Using the biaxial strain in the (010) plane to bring the mean nearest-neighbour distance of Si2GeO6 (C222) to a chosen value

What we set out to find was the biaxial strain in the (010) plane that brought the mean nearest-neighbour distance of Si2GeO6 (C222) to 1.6271 Å within 0.0006 Å, using PBEsol calculations in VASP. Only the settings -1.6, -0.8, 0, +0.8 and +1.6 % are admissible for the calculations.

To begin with we ran at +0.8 %, and the result was 1.6336 Å. At this point the value was too high. We knew that stretching a crystal usually moves its atoms apart, so we moved to 0 %, which gave 1.6304 Å. We drew a straight line through the last two points, which hit the target near -0.83 %. We ran at -0.8 %, the closest setting we had, and got 1.6274 Å. This was close enough to 1.6271 Å, so no further runs were needed.